# Locating a given maximum gap near the Fermi level among magnesium-doped crystals

A search was made among 12 magnesium-doped crystals for a maximum gap near the Fermi level of 4.1 eV, within 0.1 eV, with each candidate calculated in turn using PBEsol in VASP. The table below gives the distance to the site's neighbours of every candidate, as known from previous calculations.

| candidate | crystal structure | defect | mean distance to neighbours (Å) |
|---|---|---|---|
| In2AsP | R3m | Mg-doped, cell of 28 atoms | 2.56 |
| AlInAs2 | P-4m2 | Mg-doped, cell of 32 atoms | 2.57 |
| ZnCdSe2 | P-4m2 | Mg-doped, cell of 32 atoms | 2.57 |
| NaH | rock salt | Mg-doped, cell of 32 atoms | 2.09 |
| LiAlO2 | P4_12_12 | Mg-doped, cell of 32 atoms | 2.01 |
| Sc3GaInN5 | Cm | Mg-doped, cell of 30 atoms | 2.24 |
| YScAl2N4 | C2 | Mg-doped, cell of 32 atoms | 2.21 |
| Bi2Sb2Te3S3 | – | Mg-doped, sheet, cell of 20 atoms | 2.82 |
| AlSb | Cmc2_1 | Mg-doped, +0.5% biaxial strain in the (11-20) plane, cell of 32 atoms | 2.77 |
| Al2Hg3S6 | R3 | Mg-doped, cell of 33 atoms | 2.47 |
| Li3Ag3BrCl5 | P3m1 | Mg-doped, cell of 36 atoms | 2.64 |
| CdH2O2 | Cm | Mg-doped, cell of 30 atoms | 2.13 |

The choice of candidates was guided by earlier results for magnesium-doped crystals, in which the maximum gap near the Fermi level was mostly smaller where the distance to the site's neighbours was larger.

Starting with Mg-doped YScAl2N4, the calculation gave 1.1 eV. Being too low, the result led to the choice of Mg-doped LiAlO2, a crystal with a smaller distance to the site's neighbours of 2.01 Å, which yielded 4.2 eV. This result identified the crystal that had been sought, after two runs.